My goal was a volume per atom of 20.94 Å³ for ZrTiS4 (P-3m1), within 0.07 Å³, by adjusting the biaxial strain in the (0001) plane. I did the calculations in MACE at the MACE-MPA-0+D3(BJ) level. Of all the settings, only -2.4, -1.2, 0, +1.2 and +2.4 % are open to me for runs.

I began with +2.4 %, which gave 21.30 Å³.

The last result was too high, and since stretching a crystal usually gives it more volume, +1.2 % was the sensible next setting. That run gave 20.98 Å³. Close enough to the target, so I stopped here.